Screening crystals that contain aluminium for a specified band gap

Which of 15 crystals that contain aluminium has a band gap of 1.2 eV, to within 0.2 eV? To answer this, the band gap is calculated with HSE06@PBE in GPAW for one candidate at a time. The geometries were not optimised in this step, having previously been relaxed with r2SCAN. The following table lists the candidates together with their known mean atomic mass.

<table>
<tr><th>candidate</th><th>structure</th><th>mean atomic mass (u)</th></tr>
<tr><td>Ta3NbAl4O16</td><td>Immm</td><td>41.65</td></tr>
<tr><td>AlBAs2</td><td>Cm</td><td>46.91</td></tr>
<tr><td>Cs2Al2As2O7</td><td>Imm2</td><td>44.74</td></tr>
<tr><td>AlInAsP</td><td>Pm</td><td>61.92</td></tr>
<tr><td>AlGaBN3</td><td>P3m1</td><td>24.92</td></tr>
<tr><td>Zr2Al2O7</td><td>C2/m</td><td>31.67</td></tr>
<tr><td>Al3InAs4</td><td>P-43m</td><td>61.93</td></tr>
<tr><td>AlGa2P3</td><td>C2</td><td>43.23</td></tr>
<tr><td>Al3InS6</td><td>Cm</td><td>38.81</td></tr>
<tr><td>TaAlO4</td><td>Cmmm</td><td>45.32</td></tr>
<tr><td>ZnAlGaO4</td><td>Imma</td><td>32.30</td></tr>
<tr><td>AlGa2As3</td><td>Cc</td><td>65.20</td></tr>
<tr><td>AlGaIn4Sb2P4</td><td>Cm</td><td>76.95</td></tr>
<tr><td>Sr2AlSbO6</td><td>Fm-3m</td><td>42.00</td></tr>
<tr><td>GaAlAs2</td><td>R3m</td><td>61.64</td></tr>
</table>

In earlier results for crystals that contain aluminium, the mean atomic mass and the band gap mostly move in opposite directions, those with a higher mean atomic mass having a smaller band gap. This serves as a guide to the choice.

For Al3InAs4, the first candidate, the calculation yields 2.1 eV.

The result lies above the target. A candidate with a higher mean atomic mass is therefore selected, namely AlGa2As3, at 65.20 u, and its calculation yields 1.7 eV.

Since the value exceeds the target, the next candidate should have a higher mean atomic mass. The choice falls on AlGaIn4Sb2P4 (76.95 u), which gives 1.1 eV.

The result matches the target of 1.2 eV, so this crystal is the one sought.